## Screening of crystals of the NiAs type for a target mean nearest-neighbour distance

PBEsol calculations in GPAW are used to identify, among 13 crystals of the NiAs type, a crystal whose mean nearest-neighbour distance equals 2.75 Å within 0.03 Å. One candidate is calculated at a time.

The table below lists the previously known mean atomic mass of each candidate.

```
candidate  mean atomic mass (u)
SnS                        75.4
LiB                         8.9
RhSn                      110.8
ScAs                       59.9
PtS                       113.6
PtTe                      161.3
FeS                        44.0
TiN                        30.9
MgTe                       76.0
ScSe                       62.0
TiSi                       38.0
PtSe                      137.0
AuSn                      157.8
```

Earlier results for crystals of the NiAs type show that a higher mean atomic mass mostly goes with a larger mean nearest-neighbour distance, and this trend is used to guide the choice of candidates.

For TiSi, chosen as the starting candidate, the mean nearest-neighbour distance is found to be 2.56 Å. Since this result is too low, a crystal with a higher mean atomic mass is selected next: SnS, with 75.4 u, which gives 2.88 Å. From a straight line through the two most recent results, a mean atomic mass of about 60.2 u is expected to meet the target. ScAs (59.9 u) comes closest among those left and gives 2.74 Å. This result is within the tolerance, so this crystal was identified as the one sought.